**A worked example: setting the lattice parameter c of CaSn2PbO6 (P4/mmm) through the pressure**

Our question concerns CaSn2PbO6 (P4/mmm): for which pressure is its lattice parameter c equal to 7.92 Å, within a tolerance of 0.01 Å? We answer it by calculation, using UPET 0.3.1 with PET-MAD-S 1.6. The calculations can be carried out only at the following settings: 0, 4, 8, 12 and 16 GPa.

Our starting point is 0 GPa, which gives 8.09 Å. The current value is too high. From physics we expect the following: pressure usually shortens the lattice parameters. Following this, we continue with 8 GPa and obtain 7.97 Å. If we draw a straight line through the last two runs, it meets the target at roughly 11.3 GPa. We therefore take the nearest available setting, 12 GPa, and obtain 7.92 Å. This is within the tolerance of the target, so the search ends here after three runs.